The question here is at which pressure the change in volume per atom of CdF2 (fluorite) comes to -8.13 %, to within 0.30 %. Calculations with r2SCAN in GPAW 26.7.0 are used to find it. Keep in mind that runs are possible at 3, 6, 9 and 12 GPa and at no other settings.

The first run, at 6 GPa, gives -4.53 %. That lies above the target. To see which direction helps, we add a run at 9 GPa, and obtain -6.42 %. By a linear estimate through the last two runs, the target lies near 11.7 GPa. The run at 12 GPa, the nearest available setting, gives -8.12 %. Since this falls within the tolerance, the search ends after three runs.